The question addressed is which of 11 films with (10-11) faces has an ionisation energy of 4.441 eV, within 0.100 eV. The ionisation energy is calculated one candidate at a time with PBEsol in GPAW 26.7.0. For each candidate, the band gap has been determined in earlier calculations. These values are collected in the table below.

```
candidate        crystal structure              film  band gap (eV)
Ge2Sn(10-11)                 P-3m1   6.9 Å, H-capped           0.33
La2O3(10-11)                 P-3m1             8.9 Å           1.35
Mg3P2(10-11)                 P-3m1            12.5 Å           1.36
CaCd2Sb2(10-11)              P-3m1             7.1 Å           0.81
Ge(10-11)                 P6_3/mmc  10.9 Å, H-capped           0.67
Ti2O3(10-11)                  R-3c             4.2 Å           0.28
Sc2O3(10-11)                  R-3c             4.4 Å           3.02
Y2TeO6(10-11)                  R-3            14.7 Å           2.87
GeO2(10-11)                 P3_121            10.3 Å           0.83
Ga2Se3(10-11)                 R-3c             8.0 Å           0.75
TiZnO3(10-11)                  R-3             8.4 Å           2.76
```

In choosing candidates, use is made of earlier results for films with (10-11) faces, in which a higher ionisation energy was mostly found where the band gap was larger.

A first calculation was made for Mg3P2(10-11), giving 5.556 eV. The last result lies above the target, which points to a crystal with a smaller band gap. Ge(10-11), at 0.67 eV, produces 4.390 eV. Since this crystal meets the target, it is taken as the result of the search, which required two runs.